## Tuning the lattice thermal conductivity at 300 K of GeO2 (rutile) by biaxial strain in the (100) plane

For GeO2 (rutile), the biaxial strain in the (100) plane is sought at which the lattice thermal conductivity at 300 K equals 34.2 W/(m K) within 0.4 W/(m K). All runs use PET-OMAD-S in UPET. The data cover the settings -0.75, 0, +0.75 and +1.5 % and no others.

The first run, at 0 %, gives 39.8 W/(m K).

The result exceeds the target. To find the direction, a second run follows at -0.75 % and yields 42.2 W/(m K).

The last two runs, joined by a straight line, point to roughly +1.75 %. +1.5 % is the closest setting available and yields 34.0 W/(m K).

The search is complete after three runs, since the result lies within the tolerance.